The question here is which biaxial strain in the (110) plane gives PbO (P4/nmm) a maximum zone-centre phonon frequency without LO shift of 420.73 cm⁻¹, within 0.80 cm⁻¹. We calculate the maximum zone-centre phonon frequency without LO shift with LDA, using SIESTA. The calculations are possible at -1.5, 0, +1.5 and +3 % and at no other setting.

At 0 %, our first run yields 425.28 cm⁻¹. Because the result is too high and one run gives no direction, we add a run at −1.5 %, which yields 446.47 cm⁻¹. The last change takes us the wrong way. We therefore switch to +1.5 %, on the other side, and obtain 423.35 cm⁻¹. The last step goes in the right direction but not far enough, so we move on to +3 %. This gives 421.24 cm⁻¹. This lies within the tolerance of the target, so the search ends after four runs.

Here are all the runs described above, listed from first to last:

| strain (%) | max. phonon at Γ, no LO shift (cm⁻¹) |
|---|---|
| 0 | 425.28 |
| −1.5 | 446.47 |
| 1.5 | 423.35 |
| 3 | 421.24 |